Locating, among crystals of space group Immm, a crystal of given formation energy

Among 8 crystals of space group Immm, I looked for one with a formation energy of −2.58 eV/atom within 0.10 eV/atom, calculating the formation energy with MACE-MPA-0 in MACE for one candidate at a time.

The following table gives the previously calculated mean nearest-neighbour distance for each candidate.

```
candidate  mean nearest-neighbour distance (Å)
Ni4Rh                                    2.480
Mg4ZnO5                                  2.125
Ni2Pd                                    2.556
Nb3WSi8                                  2.651
Ta2NbC3                                  2.230
GePb2Se2S                                2.900
Lu2TaNbO8                                2.027
VPt2                                     2.709
```

Earlier results for crystals of space group Immm show that those with a larger mean nearest-neighbour distance mostly have a higher formation energy. I used this trend to guide the choice of candidates. The first candidate was GePb2Se2S, for which I obtained a formation energy of −0.42 eV/atom. That is too high. Moving to a smaller mean nearest-neighbour distance, I calculated Ni4Rh, whose mean nearest-neighbour distance is 2.480 Å, and found 0.03 eV/atom. The calculation for Ni4Rh departs from the rule of thumb, moving away from the target. Other factors besides the mean nearest-neighbour distance evidently play a role. I proceeded with the search. With the result too high, I selected Lu2TaNbO8, which has a smaller mean nearest-neighbour distance of 2.027 Å. It yielded −3.30 eV/atom. A straight line through the last two results puts the target at a mean nearest-neighbour distance of about 2.125 Å. Of the remaining candidates, Mg4ZnO5 comes closest, at 2.125 Å, and it gave −2.56 eV/atom. This crystal is therefore the one I was looking for.